**Finding the thickness of a film with (010) faces that gives CsGeBr2Cl (Cm) the wanted mean nearest-neighbour distance**

The question is at which thickness of a film with (010) faces the mean nearest-neighbour distance of CsGeBr2Cl (Cm) reaches 2.686 Å, within 0.003 Å. We answer it with r2SCAN calculations in VASP. Runs exist for 4, 8, 12 and 16 Å. Those are the only settings we can pick from.

We start at 16 Å and get 2.695 Å.

So the opening run was at the edge of the range, and it gave too high a value. There is no room to go further out, which means every remaining candidate is on one side. We take 12 Å next and get 2.688 Å. Since this is within the tolerance of the target value, there is no need for another run.